### Which of the crystals that contain vanadium has the required net spin moment per atom

Our task is to find, among 10 crystals that contain vanadium, a crystal whose net spin moment per atom equals 0.492 μB within 0.020 μB. Calculations with rSCAN in VASP are carried out for one candidate at a time. The structures on which these results rest had been relaxed with PBEsol beforehand.

The table below lists the density of states near the Fermi level of the candidates, as obtained in earlier calculations.

| candidate | structure | DOS within 0.2 eV of the Fermi level (states/eV per atom) |
|---|---|---|
| La2VZnO6 | P4/mmm | 0.3 |
| Nb2VN3 | Immm | 0.4 |
| LiLaVAs2 | Pmmm | 0.5 |
| Zr2VRu3Si3 | Amm2 | 0.5 |
| ZrNbVN3 | Imm2 | 0.4 |
| VPb2BiO6 | P4/mmm | 0.1 |
| Zr2HfVN4 | Pmm2 | 0.3 |
| VW2N3 | Immm | 0.5 |
| VPtSi | P6_3/mmc | 0.6 |
| VGa3 | Pm-3n | 0.5 |

The choice is guided by a tendency seen in earlier results for crystals that contain vanadium: a higher density of states near the Fermi level mostly goes with a larger net spin moment per atom.

Starting with VPtSi, we obtain 0.779 μB. As the result is too high, we proceed to Nb2VN3, whose density of states near the Fermi level of 0.4 states/eV per atom is lower. The calculation gives 0.271 μB. Too low a value calls for a higher density of states near the Fermi level. The next candidate is LiLaVAs2, at 0.5 states/eV per atom, and it yields 0.492 μB. The result matches the target of 0.492 μB within the tolerance, so this is the crystal we were looking for.